We look for the biaxial strain in the (0001) plane that brings the band gap of TiGeO3 (R-3) to 1.10 eV, with a tolerance of 0.01 eV. The calculations use LDA as implemented in FLEUR. The structures used here come from a prior relaxation with rev-vdW-DF2. The choice is restricted to the settings -3, -2, -1 and 0 %, since runs are possible at these values only.

Our first run is at 0 % and gives 1.16 eV. With the first run already at an end of the range and its value too high, there was just one direction left to go. Moving that way to -2 % gave 1.05 eV. From a linear estimate based on the last two runs, the target lies at about -1.1 %. Running at -1 %, the nearest available setting, yields 1.10 eV. That is within the tolerance, so the search stops here.